Target: a mean nearest-neighbour distance of 1.966 Å for Mn6NiIrN2 (P4/mmm), within 0.001 Å. Variable: pressure. Method: LDA in GPAW. The set of possible settings is fixed. It consists of 0, 2.5, 5 and 10 GPa.

A first calculation at 5 GPa yields 1.964 Å.

Because pressure usually brings the atoms closer together and the current value is too low, the next setting to try is 0 GPa. This yields 1.973 Å.

Between 0 GPa and 5 GPa the value crosses the target. The run at 2.5 GPa gives 1.969 Å.

Neighbouring settings 2.5 GPa and 5 GPa bracket the target 1.966 Å. Both results miss the tolerance. So no available setting works. The nearest result belongs to 5 GPa: 1.964 Å. Interpolating linearly gives about 4.0 GPa.